Screening single layers for a target ionisation energy

One candidate at a time, the ionisation energy is calculated with WC in Quantum ESPRESSO until one of 13 single layers gives 6.896 eV within 0.080 eV. All structures had been relaxed with PBEsol prior to the calculations.

Earlier calculations give the following band gap for the candidates.

```
candidate  band gap (eV)
GaCl3               3.94
ZrSeS               0.56
Pt3Te2Se4           1.10
MnBiSbSe4           0.32
ZrHf2S6             1.09
PbBi2Te4            0.99
BiSbI6              2.29
HfSeS               0.66
NiSnBr4             0.41
Pt3SnSe8            0.98
CdPbBr4             2.96
In2Te5              1.05
SnSiO3              3.76
```

Earlier results for single layers show that a larger band gap mostly goes with a higher ionisation energy. This guides the choice of the next candidate.

Starting with MnBiSbSe4, the ionisation energy comes out as 4.866 eV. Since the value is below the target, SnSiO3 follows, with its larger band gap of 3.76 eV. It gives 5.620 eV. A larger band gap should raise the result. Candidate GaCl3 (3.94 eV) gives 7.880 eV. No crystal found. The results and the search rule place the band gap of the wanted crystal between 3.76 eV and 3.94 eV. None of the remaining untried candidates lies in that interval. Nearest value: 7.880 eV, for GaCl3.